Which of the point defects in crystals that contain phosphorus has the maximum gap near the Fermi level I want?

The question now is which of 9 point defects in crystals that contain phosphorus has a maximum gap near the Fermi level of 1.597 eV, to within 0.050 eV. I calculate the maximum gap near the Fermi level with r2SCAN in the unnamed plane-wave code, one candidate at a time. Here is the distance to the site's neighbours of each candidate, as found in earlier calculations.

| candidate | crystal structure | defect | mean distance to neighbours (Å) |
|---|---|---|---|
| Cd2Sn2Sb3P | C2 | 8.33% Bi | 2.9813 |
| AlGa4InP6 | R3 | Si-doped, cell of 24 atoms | 2.2732 |
| Cu2AgPS4 | Pmn2_1 | Br-doped, cell of 32 atoms | 2.6474 |
| In6SbAsP4 | C222 | Sn-doped, cell of 24 atoms | 2.6796 |
| MgPSe3 | – | 25% Si, sheet | 2.2440 |
| Al2Ga2As3P | P-4m2 | Ge-doped, +0.5% biaxial strain in the (001) plane, cell of 32 atoms | 2.5111 |
| BeCdGe2P4 | I-4 | Cu-doped, cell of 40 atoms | 2.2657 |
| GaInP2 | Cm | Se-doped, cell of 36 atoms | 2.5739 |
| In6AsP5 | C222 | Ga-doped, cell of 24 atoms | 2.4260 |

I rely on a pattern seen earlier for point defects in crystals that contain phosphorus: those with a larger distance to the site's neighbours mostly show a smaller maximum gap near the Fermi level.

Starting with Ge-doped Al2Ga2As3P, I get 1.197 eV. That is too low, so I turn to a crystal with a smaller distance to the site's neighbours: Ga-doped In6AsP5, at 2.4260 Å. It gives 0.890 eV. This goes against the rule of thumb: Ga-doped In6AsP5 takes me further from the target. So the distance to the site's neighbours is not the whole story, and I keep going. Since the value lies below the target, I choose a crystal with a smaller distance to the site's neighbours. This is MgPSe3 with 25% Si (2.2440 Å), which gives 2.580 eV. Drawing a straight line through the two latest points, I expect the target at a distance to the site's neighbours of about 2.3499 Å. I take Si-doped AlGa4InP6, at 2.2732 Å, the nearest one left, and obtain 1.590 eV. This is close enough to the target of 1.597 eV, so I stop here with this crystal after four runs.